# Strain normal to the plane of AlGa3P4 (Amm2) and the biaxial strain in the (001) plane required for a given value

The strain normal to the plane of AlGa3P4 (Amm2) is to be brought to 1.030 %, within 0.200 %, by adjusting the biaxial strain in the (001) plane. Each run is a PET-OMAD-S calculation in UPET 0.3.1. Results can be obtained at -2, -1, +1 and +2 % and at no other setting.

Starting at +2 %, one obtains −2.016 %. The value so far is too low. Since a crystal that is stretched in a plane usually gets thinner across it, the next setting is −1 %, which gives 0.993 %. The result meets the target within the tolerance, and the search stops here, after two runs.